Here we search for one setting. What pressure brings the lattice parameter c of HfAl2PbO6 (P4/mmm) to 7.5293 Å? We accept any result within 0.0060 Å. The runs use VASP with RPBE. The answer must come from the settings we can actually run. Those are 0, 2, 4 and 6 GPa, and only those.

The first run is at 0 GPa. It gives 7.5776 Å. Physics tells us that pressure usually shortens the lattice parameters. The value is too high, so we step to 4 GPa. The result is 7.5151 Å.

The runs at 0 GPa and 4 GPa sit on either side of the target. A setting between them is next: 2 GPa. It gives 7.5454 Å. None of the settings gives a result within the tolerance. The target of 7.5293 Å is bracketed by the neighbours 2 GPa and 4 GPa. Of these, 4 GPa comes closest, with 7.5151 Å. If we join the two results by a straight line, the target sits at about 3.1 GPa.